Using PBE in CP2K, I vary the biaxial strain in the (001) plane until the density of Ti3TaSi4 (Pmmm) is 6.04 g/cm³ to within 0.01 g/cm³. I can only run the calculations at -0.8, 0, +0.8 and +1.6 %.

Starting at 0 %, I get 6.06 g/cm³.

Result is too high. From physics, stretching a crystal usually lowers its density. Next I ran +0.8 %, and it gave 6.01 g/cm³.

I have to stop without a match. The target of 6.04 g/cm³ falls between the results for 0 % and +0.8 %, and no setting lies between those two. Neither result is close enough. 0 % comes nearest, at 6.06 g/cm³. Interpolating linearly, the target would be reached at about +0.32 %.